For Mn5Pt2Re (Amm2), the aim is a volume per atom of 11.990 Å³, within 0.007 Å³, by adjusting the strain along [001] under uniaxial stress. Each run is calculated with PBEsol in VASP 6.6.1. No settings other than -2.4, -1.6, -0.8 and 0 % were accessible to the calculations.

At 0 %, the first run yields 12.078 Å³.

It is known that stretching a crystal usually gives it more volume. As the current value is too high, the next run uses -1.6 % and gives 11.985 Å³.

With this value inside the tolerance, no further runs are needed.

By interpolation between the runs, the setting for exactly 11.990 Å³ is about -1.514 %.